Using PBE in SIESTA 5.4.2, we look for the share of Ta replaced by V that brings the formation energy of Ta2NbN3 (P-62m) to -1.3279 eV/atom, within 0.0030 eV/atom. The runs are restricted to 0, 25, 50, 75 and 100 %. No other settings can be used.

Starting at 50 %, the result is -1.3365 eV/atom.
That is too low, and a single run does not show which way to go, so a second run is made at 0 %. It gives -1.4039 eV/atom.
The direction was wrong. A run on the other side, at 100 %, gives -1.2938 eV/atom.
A straight line through the last two runs reaches the target at about 69 %. The nearest available setting is 75 %, which gives -1.3293 eV/atom.
The target is reached at 75 %, with a value of -1.3293 eV/atom. The search took four runs.